# Finding the biaxial strain in the (001) plane that gives GaInSbAs (Pmm2) the strain normal to the plane we want

We now use GPAW and PBEsol to find out at what biaxial strain in the (001) plane the strain normal to the plane of GaInSbAs (Pmm2) comes to 1.64 %, allowing a tolerance of 0.20 %. Only the following settings are available for the runs: -1.5, -0.75, +0.75 and +1.5 %.

Our first calculation is at +0.75 %. The result is -0.78 %. So far the value is too low. Since a crystal that is stretched in a plane usually gets thinner across it, the next setting to try is -1.5 %, which gives 1.53 %. This lies within the tolerance, so the search is finished after two runs.